Here is the search for a formation energy of -0.589 eV/atom, within 0.060 eV/atom, among 12 crystals that contain molybdenum. The formation energy was calculated for one candidate at a time, with PBEsol in CP2K 2026.2. For each candidate, the volume per atom is known from earlier work, and I've listed it below.

```
candidate      structure  volume per atom (Å³)
TiMoSi3Ge           Amm2                 14.17
Rh5Mo                 Cm                 13.96
IrMoSi      half-Heusler                 16.39
Mo3Sb2              R-3m                 19.47
TiMoN2             P-3m1                  9.64
W2MoSi4Ge2            Cm                 14.06
Ta2NbMoP4           Pmm2                 15.24
WMoPb2O8             I-4                 15.21
ScHfW2Mo2           Imm2                 17.82
NbMo3              Fm-3m                 15.99
AlRh2Mo           P4/mmm                 13.87
NbMo3             P2_1/m                 16.22
```

Past results for crystals that contain molybdenum show the volume per atom and formation energy rising together for the most part, with a larger volume per atom generally meaning a higher formation energy. That shaped the order of the search.

ScHfW2Mo2 was calculated first and gave a formation energy of -0.060 eV/atom.

Too high, so I moved to a crystal with a smaller volume per atom, namely NbMo3 (Fm-3m) (15.99 Å³), which gave -0.090 eV/atom.

That is too high, so the next candidate had a smaller volume per atom: W2MoSi4Ge2, at 14.06 Å³. It gave -0.321 eV/atom.

With the result too high, I turned to AlRh2Mo, which has a smaller volume per atom (13.87 Å³), and obtained -0.561 eV/atom.

This crystal fits the target, so no further candidates needed checking.